## Locating a target density of states near the Fermi level among crystals of three elements

The task is to pick, from 9 crystals of three elements, a crystal with a density of states near the Fermi level of 0.195 states/eV per atom within 0.010 states/eV per atom. We calculate the density of states near the Fermi level with PW91 in ABINIT 10.8.3, one candidate at a time.

The mean atomic mass of each candidate is already known and is listed below.

| candidate | mean atomic mass (u) |
|---|---|
| AlAgTe2 (P-3m1) | 98 |
| TiMoSi2 (P-6m2) | 50 |
| MgCuSn (half-Heusler) | 69 |
| MgCuSb (half-Heusler) | 70 |
| TiWSi2 (P-6m2) | 72 |
| MgCuBi (half-Heusler) | 99 |
| MoSiC2 (R3m) | 37 |
| WSiC2 (R3m) | 59 |
| LuAuSn (half-Heusler) | 164 |

Since earlier results for crystals of three elements show that a higher mean atomic mass mostly goes with a lower density of states near the Fermi level, this trend serves as a guide in the search.

1. The first candidate is TiWSi2, and its density of states near the Fermi level comes out as 0.456 states/eV per atom.
2. The result is too high. Following the rule of thumb, we pick LuAuSn, which has a higher mean atomic mass of 164 u, and obtain 0.079 states/eV per atom.
3. The value lies below the target, so the next candidate should have a lower mean atomic mass. We choose MgCuBi (99 u) and obtain 0.199 states/eV per atom.

That settles the search: this crystal is the one that was looked for.